The aim is to find the share of Ga replaced by Sn at which Ga2AsP (Cm) has a maximum gap near the Fermi level of 0.70 eV, to within 0.04 eV. Calculations use r2SCAN in VASP 6.6.1. Runs are possible only at 0, 5.56, 8.33 and 16.67 %.

The search begins at 5.56 %, which gives 1.38 eV. Too high. A second run at 0 % is needed to see the trend. It gives 1.56 eV. We reverse direction and run at 16.67 %. The result is 0.70 eV. The target is met within the tolerance, and the search is complete.